**Finding the right thickness of a film with (110) faces for a chosen mean nearest-neighbour distance in Cu (fcc)**

We look for the thickness of a film with (110) faces that gives Cu (fcc) a mean nearest-neighbour distance of 2.515 Å, within 0.004 Å. Each run is a PET-OMat-S calculation in UPET. Runs were possible at a fixed set of settings only. These were 3.9, 9, 14.2 and 19.3 Å.

At 3.9 Å, the calculation gives 2.454 Å. The search began at an extreme setting. The result came out too low. Only settings on one side can raise it, so 9 Å is next. The new value is 2.495 Å. We keep going the same way, to 19.3 Å. That gives 2.525 Å. The runs at 9 Å and 19.3 Å bracket the target. The next run is at 14.2 Å, between them. The result is 2.514 Å. The target is reached, and the search ends after four runs.